Calculations with PET-MAD-S 1.6+D3(BJ) in UPET tell us at which biaxial strain in the (001) plane the mean nearest-neighbour distance of Ba3B2N4 (P2_12_12_1) equals 1.8177 Å within 0.0005 Å. Only the settings 0, +0.8, +1.6 and +2.4 % are available for a run, and the search stays within them.

The first run, at 0 %, gives 1.8069 Å. The current result is too low. Since stretching a crystal usually moves its atoms apart, the next run moves to +0.8 %, which gives 1.8108 Å.

Drawing a straight line through the last two results, we expect the target at about +2.22 %. The closest setting we can use is +2.4 %, which yields 1.8178 Å. This lies within the tolerance, so the search stops after three runs.